### Searching crystals that contain calcium for a target density of states near the Fermi level

The aim is a density of states near the Fermi level of 0.195 states/eV per atom, within 0.020 states/eV per atom, among 9 crystals that contain calcium. Each candidate gets its own LAK calculation in VASP. For the structures, a prior PBE relaxation was used. Known mean atomic mass for all candidates:

<table>
<tr><th>candidate</th><th>structure</th><th>mean atomic mass (u)</th></tr>
<tr><td>CaFe2PbO6</td><td>P4/mmm</td><td>45.5</td></tr>
<tr><td>CaSi2</td><td>I4_1/amd</td><td>32.1</td></tr>
<tr><td>CaPt5</td><td>P6/mmm</td><td>169.2</td></tr>
<tr><td>SrCaTa2O6</td><td>P4/mmm</td><td>58.6</td></tr>
<tr><td>Ca2FeSbO6</td><td>P4/mmm</td><td>35.4</td></tr>
<tr><td>CaHgSn2</td><td>P4/mmm</td><td>119.5</td></tr>
<tr><td>BaCaFe2O6</td><td>P4/mmm</td><td>38.5</td></tr>
<tr><td>CaZn5</td><td>P6/mmm</td><td>61.2</td></tr>
<tr><td>CaCu5</td><td>P6/mmm</td><td>59.6</td></tr>
</table>

Previous data on crystals that contain calcium link a higher mean atomic mass to a higher density of states near the Fermi level in most cases, and that steers which candidate comes next.

1. The search starts with CaFe2PbO6, whose density of states near the Fermi level comes out at 0.106 states/eV per atom.
2. Too low. Next is CaZn5, which has a higher mean atomic mass (61.2 u), giving 0.315 states/eV per atom.
3. A linear estimate from the last two results places the target near a mean atomic mass of 52.2 u. The closest remaining candidate is SrCaTa2O6 (58.6 u), which gives 0.249 states/eV per atom.

Ending the search at this point. The runs made so far, read together with the search rule, place the mean atomic mass of the wanted crystal between 45.5 u and 58.6 u. No candidate left untried has a mean atomic mass in that interval. The nearest we came was SrCaTa2O6's value of 0.249 states/eV per atom.